The question for MgO (rock salt) is which strain along [111] under uniaxial stress gives a band gap of 4.359 eV within 0.020 eV. Runs with WC in FLEUR MaX-R8.1 settle it. All crystals entered the calculations in structures previously relaxed with PBEsol. The available runs cover 0, +1, +2 and +3 % and no other settings.

The search begins at 0 %, which gives 4.679 eV. Run one was made at the edge of the available settings. Its value was too high, which leaves settings on one side only. Setting +2 % comes next and gives 4.476 eV. A straight line through the last two runs reaches the target at about +3.2 %. The nearest available setting is +3 %, which gives 4.366 eV. This is within the tolerance, so the search stops here.